A search among crystals of space group P3m1 for a given minimum optical phonon frequency

We want to find, among 13 crystals of space group P3m1, one whose minimum optical phonon frequency is 46.4 cm⁻¹ to within 4.0 cm⁻¹. Each candidate is calculated in turn with PET-OMat-S in UPET 0.3.1. The table below collects the mean nearest-neighbour distance for every candidate, taken from earlier calculations.

```
candidate  mean nearest-neighbour distance (Å)
InCuAuSb                                  2.71
Zn2HgTe3                                  2.71
Ni7Si2Ge2                                 2.33
Co2NiRu                                   2.49
HfV2WN4                                   2.13
Zn3CdSe4                                  2.51
ZrWC                                      2.19
TaW3CN3                                   2.18
In4Sb3P                                   2.76
InNi2Au2                                  2.67
TiCrSiC3                                  1.93
AlIn2BAs4                                 2.42
CaGeP2                                    2.42
```

Earlier results for crystals of space group P3m1 show that those with a larger mean nearest-neighbour distance mostly have a lower minimum optical phonon frequency, and this guides which candidate to try next.

For TiCrSiC3, the first candidate, the calculation yields 107.0 cm⁻¹.

That is too high, so a crystal with a larger mean nearest-neighbour distance is next: Ni7Si2Ge2, whose mean nearest-neighbour distance is 2.33 Å. It gives 44.1 cm⁻¹.

This is the crystal we were looking for, so the search ends here, after two runs.